The task is to find one of 12 crystals that contain palladium whose mean nearest-neighbour distance is 2.52 Å, within 0.01 Å. The mean nearest-neighbour distance is obtained from calculations with AM05 in VASP 6.6.1, made for a single candidate at a time.

The mean atomic mass is already known for every candidate and is listed in the table below.

| candidate | structure | mean atomic mass (u) |
|---|---|---|
| NiPdGe | P-62m | 79.2 |
| HgPdPb4 | I422 | 189.3 |
| Pd4Si3Ge | Cmc2_1 | 72.8 |
| Mn2NiPd3Ge3 | Amm2 | 78.4 |
| FeNi5PdRe | P4/mmm | 80.2 |
| PdPtSi2 | Pmc2_1 | 89.4 |
| PdRuO2 | R-3m | 59.9 |
| Pd3PtSi8 | Pm-3m | 61.6 |
| HfPdGe | half-Heusler | 119.2 |
| TiPd | R-3m | 77.1 |
| Zr4PdPt3Ge4 | P-43m | 112.3 |
| In4Cu7Pd | P-3m1 | 84.2 |

Among crystals that contain palladium, a higher mean atomic mass has mostly gone together with a larger mean nearest-neighbour distance in earlier results. The search makes use of this tendency.

For the first candidate, In4Cu7Pd, the mean nearest-neighbour distance is found to be 2.61 Å.

Being too high, this points towards a lower mean atomic mass. The candidate Pd4Si3Ge, with a mean atomic mass of 72.8 u, gives 2.44 Å.

The last two results, read as a straight line, place the target at a mean atomic mass of about 78.2 u. This points to Mn2NiPd3Ge3, the nearest of the remaining candidates at 78.4 u, which gives 2.52 Å.

This is the crystal that was sought, and the search ends here.